The task: find the pressure at which ScAl3B2N6 (P3m1) has a mean nearest-neighbour distance of 1.734 Å, within 0.002 Å. We calculate with SevenNet-l3i5 in SevenNet. The answer has to come from a fixed set of settings, because runs are possible only at 0, 4, 8 and 16 GPa.

At 0 GPa, our first run yields 1.754 Å. The value so far is too high. Since pressure usually brings the atoms closer together, we move to 4 GPa, which gives 1.744 Å.

If we draw a straight line through the last two results, it hits the target near 8.0 GPa. At 8 GPa, the nearest setting, we obtain 1.734 Å. With this value inside the tolerance, the search is complete after three runs.